Worked solution: matching the lattice parameter a of Co2NiRhP2 (P-62m) by choice of pressure

I search for the pressure at which the lattice parameter a of Co2NiRhP2 (P-62m) comes to 6.007 Å, accepting a deviation of 0.003 Å. Each run is a PBE calculation in the unnamed code. For the calculations, I am limited to 0, 5, 10 and 15 GPa.

The first run, at 0 GPa, gives 6.024 Å.

So far the value is too high. From physics, pressure usually shortens the lattice parameters. I therefore continue with 10 GPa, and the result is 5.986 Å.

From the last two points, a straight line gives roughly 4.5 GPa. The closest setting I can use is 5 GPa, and it gives 6.006 Å.

That is close enough to the target of 6.007 Å, and I stop.